For VNi2 (Immm), the pressure is sought at which the Fermi velocity equals 3.413 ×10⁵ m/s within 0.004 ×10⁵ m/s. All runs use LDA (VWN) in FLEUR. All structures were first relaxed with PBE. Runs exist for 0, 1.5, 3 and 4.5 GPa only.

The search begins at 0 GPa, with a result of 3.351 ×10⁵ m/s. Too low a value at the very first setting, which lies at one end of the range, leaves settings on one side only. Of these, 1.5 GPa is tried next and gives 3.381 ×10⁵ m/s. A straight line through the last two runs reaches the target at about 3.1 GPa. The nearest available setting is 3 GPa, which gives 3.411 ×10⁵ m/s. With that, the result lies within the tolerance, and the search stops after three runs.